## Crystals that contain phosphorus: a search by density

Our task is to find, among 12 crystals that contain phosphorus, a crystal whose density is 2.814 g/cm³, within 0.300 g/cm³. We use CHGNet 0.3.0 in the chgnet package and calculate one candidate after another. The table below lists the mean atomic mass of each candidate, which we already know.

| candidate | mean atomic mass (u) |
|---|---|
| CuSnPF (P4/mmm) | 58.1 |
| HfP (NiAs type) | 104.7 |
| Ga4As3P (R3m) | 66.8 |
| AlBP2 (Pm) | 24.9 |
| BP (wurtzite) | 20.9 |
| AlGa2InP4 (Pm) | 50.6 |
| Al6Sb3As2P (Cm) | 59.0 |
| GaInP2 (R3m) | 61.6 |
| ZrHfW2P4 (Pmm2) | 95.2 |
| In5As2P2N (R3m) | 80.0 |
| WP2 (C2/m) | 81.9 |
| AlGaIn2P4 (P-42m) | 56.3 |

For crystals that contain phosphorus, a higher mean atomic mass mostly goes with a higher density, as earlier results show. That helps us decide which candidate to try. For In5As2P2N, the first one we try, the density is 5.300 g/cm³. To bring the value down, we go to a crystal with a lower mean atomic mass: CuSnPF, at 58.1 u. This gives 5.310 g/cm³. This time the rule of thumb did not work: the result for CuSnPF moved away from the target. Other things besides the mean atomic mass matter, and the search goes on. We are above the target, which points to a lower mean atomic mass. The next candidate is AlBP2, with a mean atomic mass of 24.9 u, and it gives 2.634 g/cm³. This crystal meets the target of 2.814 g/cm³, so no more candidates need to be checked. In total the search took three runs.